The objective is a density of 13.62 g/cm³ for Ta5Ge3 (I4/mcm), to within 0.02 g/cm³, by adjusting the biaxial strain in the (001) plane. Each run is a PBE calculation in VASP. Calculations are available only at the following settings: -0.75, 0, +0.75 and +1.5 %.

The search begins at 0 %, which gives 13.86 g/cm³. At this stage the result is too high. It is known that stretching a crystal usually lowers its density. The search therefore moves to +0.75 %, where the value is 13.74 g/cm³. From a straight line through the previous two points, the target should be reached at roughly +1.50 %. The next run, at +1.5 %, gives 13.63 g/cm³. The result is close enough to the target, and the search stops after three runs.